The effective hole mass of Cs2TeSe2 (Cmc2_1) depends on the strain along [010] under uniaxial stress. We look for the strain along [010] under uniaxial stress that gives 1.63 mₑ, within 0.01 mₑ. For this we run PW91 calculations in ABINIT. The atomic positions and cells had already been relaxed with PBE. The runs are limited to -0.8, 0, +0.8 and +1.6 %.

At 0 %, the first run gives 1.59 mₑ. We are below the target. With one run, the trend is unknown. The next run is at +0.8 % and gives 1.56 mₑ. Draw a straight line through the last two results. It meets the target near −1.07 %. The closest setting we can use is −0.8 %, which gives 1.63 mₑ. This value is close enough to the target. No further runs are needed.